Finding the biaxial strain in the (0001) plane that gives CdHgC2O6 (R-3) a chosen effective hole mass

Which biaxial strain in the (0001) plane gives CdHgC2O6 (R-3) an effective hole mass of 1.76 mₑ? A deviation of up to 0.01 mₑ is accepted. The effective hole mass is calculated with PBE in VASP. Only 0, +1.5, +3 and +4.5 % are open to calculation.

At 0 %, the result is 1.73 mₑ. The result is too low, and the first run sat at the edge of the range. So only one direction is left. Running +3 % gives 1.78 mₑ.

The linear estimate from the last two runs is about +1.8 %. We take +1.5 %, the nearest available, and obtain 1.76 mₑ. Close enough to the target of 1.76 mₑ. The search ends after three runs.